To find out which biaxial strain in its plane brought the mean nearest-neighbour distance of WSeS (single layer) to 2.469 Å (within 0.001 Å), I did a series of calculations in MACE 0.3.16 with MACE-MPA-0. The set of settings open to calculation was -1.5, -0.75, 0, +0.75 and +1.5 %, and nothing else.

I started at 0 %, which gave 2.465 Å. Since stretching a crystal usually moves its atoms apart and the current value was too low, the next run went to +1.5 %. That run gave 2.475 Å. Drawing a straight line through the last two results put the target at roughly +0.60 %, so I ran the closest available setting, +0.75 %. It gave 2.470 Å. The result was within the tolerance, which ended the search after three runs.